### The density of AlNi2As (Pmn2_1) as a function of biaxial strain in the (001) plane: locating the target

For AlNi2As (Pmn2_1), we are looking for the biaxial strain in the (001) plane that gives a density of 6.628 g/cm³ within 0.006 g/cm³. Each run is a PBE calculation in VASP. Runs are only possible at -0.8, 0, +0.8 and +1.6 %.

The first run, at −0.8 %, gives 6.756 g/cm³. So far the result is too high. Since stretching a crystal usually lowers its density, we moved to 0 % next, and that gave 6.712 g/cm³. From the last two points, a straight line hits the target at roughly +1.53 %. The closest setting on offer is +1.6 %, with a result of 6.628 g/cm³. With 6.628 g/cm³ at +1.6 %, the target of 6.628 g/cm³ is met, and we stop there after three runs.